# Finding the shear strain between [001] and [110] that gives NaNbO3 (P4mm) the minimum direct gap I want

The question is at which shear strain between [001] and [110] the minimum direct gap of NaNbO3 (P4mm) reaches 3.413 eV, within 0.020 eV, and r2SCAN calculations in VASP are used to find it. Only 0, +1.8, +3.6 and +5.4 % are available as settings for the runs.

A first calculation at 0 % comes out at 3.055 eV. The first run used the setting at the very end of the range, and its result was too low, so the search continued with the settings on the only side left, beginning with +1.8 %. It gave 3.285 eV.

A straight line through the last two runs reaches the target at about +2.8 %. The nearest available setting is +3.6 %, which gives 3.332 eV. A linear estimate from the last two results points to roughly +6.7 %. Running at +5.4 %, the nearest setting to that, gives 3.407 eV. So +5.4 % is the answer, giving 3.407 eV, and the search needed four runs.

Here is the full list of runs, in the same order as I went through them above.

| strain (%) | minimum direct gap (eV) |
|---|---|
| 0 | 3.055 |
| 1.8 | 3.285 |
| 3.6 | 3.332 |
| 5.4 | 3.407 |